# Searching among crystals that contain carbon for a chosen density

Among 11 crystals that contain carbon, I looked for one with a density of 9.7 g/cm³ within 0.3 g/cm³, calculating the density with r2SCAN in VASP for one candidate at a time. I list below the mean atomic mass of each candidate, which is known in advance.

```
candidate    structure  mean atomic mass (u)
Y3AlC            Pm-3m                    61
ZrHfW2C4          C2/m                    86
ZrHfC2              Cm                    73
TiRuCN          P6_3mc                    44
SiCO4           I4_1md                    17
Pb4CCl4         I4/mmm                   109
SnCN2         P6_3/mmc                    40
Hf3Ta3Al2C4       P3m1                    98
TiNbSiC            R3m                    45
Ti4Ta2CN         P-3m1                    72
Zr3CN2        P6_3/mmc                    52
```

Among crystals that contain carbon, a higher mean atomic mass has in earlier calculations mostly gone together with a higher density, and I relied on this to choose the next candidate.

1. The first candidate was TiNbSiC, for which I obtained a density of 5.5 g/cm³.
2. With the result too low, I selected ZrHfW2C4, which has a higher mean atomic mass of 86 u. It yielded 12.5 g/cm³.
3. A linear estimate from the last two results places the target near a mean atomic mass of 70 u. The nearest remaining candidate is Ti4Ta2CN, with 72 u, which gave 8.5 g/cm³.
4. Drawing a straight line through the two most recent points, I expect the target at a mean atomic mass of roughly 76 u. I therefore calculated ZrHfC2, whose mean atomic mass of 73 u is the closest left, and obtained 9.6 g/cm³.

This matches the target of 9.7 g/cm³ within the tolerance, so the search ended here after four runs.